**Search over pressure for a chosen lattice parameter b of TaMo5N6 (C2/m)**

A lattice parameter b of 2.844 Å, within 0.001 Å, is targeted for TaMo5N6 (C2/m) by varying the pressure. All runs were made in UPET 0.3.1 with PET-OMat-S. Runs can only be performed at the following settings: 0, 2, 4 and 6 GPa.

The first run, at 0 GPa, gives 2.863 Å. The value so far is too high. Since pressure usually shortens the lattice parameters, the next run uses 2 GPa, which gives 2.856 Å. From a straight line through the two most recent results, the target should be met near 5.4 GPa. The run was made at 6 GPa, the nearest possible setting, giving 2.844 Å. This falls within the tolerance, so the search is complete after three runs.